The question is which share of Pd replaced by Ni brings the formation energy of Ti2TaPd3Ge3 (Amm2) to -0.550 eV/atom within 0.001 eV/atom. It is answered by runs with PET-OMat-S in UPET 0.3.1. The available settings are limited to 0, 33.3, 66.7 and 100 %.

The search starts at 100 %. The result is -0.539 eV/atom. At the extreme setting of the first run, the value is too high. This leaves settings on one side only. The search moves to 66.7 %. It gives -0.550 eV/atom. This is within the tolerance of the target. The search ends with two runs in total.